# Exercise: finding a target mean nearest-neighbour distance among crystals that contain antimony

Among 11 crystals that contain antimony, which one has a mean nearest-neighbour distance of 1.9831 Å, to within 0.0500 Å? Each candidate is calculated in turn with PBE, using Quantum ESPRESSO. The table below lists the mean atomic mass of each candidate, which is already known.

| candidate | structure | mean atomic mass (u) |
|---|---|---|
| GaIn2Sb3 | P3m1 | 110.8 |
| AlIn3Sb2P2 | Amm2 | 84.6 |
| AlGa3Sb4 | P3m1 | 90.4 |
| TaPb2SbS6 | C2/m | 90.9 |
| Li2Co3SbO8 | R-3m | 31.5 |
| In4Sb2AsP | P-42m | 101.1 |
| HgSbAsO6 | P312 | 54.8 |
| K5AuSb2 | R-3m | 79.5 |
| KHgSb | P6_3/mmc | 120.5 |
| In4SbAsP2 | R3m | 89.7 |
| Rb3Au3Sb2 | R-3m | 136.4 |

For crystals that contain antimony, previous calculations suggest that the mean atomic mass and the mean nearest-neighbour distance tend to rise together. We choose the next candidate on that basis.

1. The first candidate is GaIn2Sb3, whose mean nearest-neighbour distance comes out at 2.7833 Å.
2. Since the value is too high, we try HgSbAsO6, whose mean atomic mass is lower at 54.8 u. The result is 1.9505 Å.

This crystal meets the requirement, so no further candidates need to be checked.